In this part I wanted to find out which of 12 crystals of space group P4/mbm has a maximum zone-centre phonon frequency without LO shift of 1000.98 cm⁻¹, within 40.00 cm⁻¹. I calculated the maximum zone-centre phonon frequency without LO shift for one candidate at a time with PET-OMAD-S in UPET.

I started from earlier calculations of the bulk modulus, which I collected for all candidates in this table:

```
candidate  bulk modulus (GPa)
Ta3B2                  247.41
ScB2C2                 189.40
LiLa2Rh2                68.32
Li2Ge5                  58.64
LaB2C2                 162.01
YB2C2                  184.60
Ta3Ga2                 184.38
Li2Ga5                  48.69
CrWO6                  168.22
ReWO6                  167.54
Zr2TaGe2               140.14
Li2Cd5                  43.16
```

My choice was guided by a trend in earlier results for crystals of space group P4/mbm: those with a higher bulk modulus mostly also have a higher maximum zone-centre phonon frequency without LO shift. For LiLa2Rh2, the first candidate, I got a maximum zone-centre phonon frequency without LO shift of 293.63 cm⁻¹. This was too low, so I chose a crystal with a higher bulk modulus next: CrWO6, whose bulk modulus is 168.22 GPa. It gave 1024.00 cm⁻¹. This crystal matches the target of 1000.98 cm⁻¹ within the tolerance, which ended my search.